We searched for the thickness of a film with (110) faces that gave TlBr (rock salt) a band gap of 2.705 eV, within 0.070 eV. The calculations used PBEsol in SIESTA. Runs were possible only at 4.6, 9.3, 13.9 and 18.6 Å.

A first run at 13.9 Å came out at 2.386 eV.

The result fell short. We needed a second point, so we ran at 18.6 Å. The value was 2.201 eV.

The direction was wrong. We tried 4.6 Å instead, on the opposite side. The value was 3.504 eV.

The target lay between the results at 4.6 Å and 13.9 Å. So we tried 9.3 Å, between them. It gave 2.730 eV.

The target was 2.705 eV, and this result fell within the tolerance. The search ended.